The task here is to find the pressure that brings the lattice parameter c of Lu2Si2O7 (C2/m) to 4.597 Å, with a tolerance of 0.007 Å. The answer comes from calculations with HSE06 using the unnamed plane-wave code. Calculations are available only at the following settings: 0, 4, 8, 12 and 16 GPa.

At 0 GPa, the first calculation gives 4.732 Å. The value so far is too high. Since pressure usually shortens the lattice parameters, the next setting should lie on the side this indicates, so we try 4 GPa. It gives 4.690 Å. From a straight line through the two most recent results, the target lies at about 12.9 GPa. So the next run is at 12 GPa, the nearest available setting. It gives 4.620 Å. If we draw a straight line through the last two results, it meets the target near 14.6 GPa. We run at 16 GPa, the closest setting available, and obtain 4.594 Å. This lies close enough to the target, and we stop here.